### Tuning the volume per atom of Bi2Te3 (R-3m) by biaxial strain in the (0001) plane

The aim is to find the biaxial strain in the (0001) plane at which the volume per atom of Bi2Te3 (R-3m) reaches 33.45 Å³, within 0.04 Å³. Calculations with PET-OMat-S+D3(BJ) in UPET are used to answer this. Calculations are available only at -1.5, -0.75, 0, +0.75 and +1.5 %, so the question can be answered only for these settings.

The first run, at 0 %, gives 33.85 Å³. Given that stretching a crystal usually gives it more volume, and that the present value is too high, the setting −1.5 % follows. Its result is 33.46 Å³. Since the target of 33.45 Å³ is met within the tolerance, the search stops here.